The shear strain between [0001] and [1-100] is sought at which ScInN2 (R-3m) has a mean nearest-neighbour distance of 2.2382 Å (tolerance 0.0020 Å). Runs are done with PET-MAD-S 1.6 in UPET 0.3.1. The available settings are limited to 0, +1.8, +3.6 and +5.4 %, and no runs are possible in between.

Starting at +5.4 %, the result is 2.2209 Å. With +1.8 %, the next run gives 2.2530 Å. This follows from the first run, which used the outermost setting and returned a value that was too low, so only one side of the range was left to search.

Fitting a straight line to the last two results puts the target near +3.5 %. A run at +3.6 %, the nearest available setting, yields 2.2371 Å. The search ends here, since the result is close enough to the target. Total: three runs.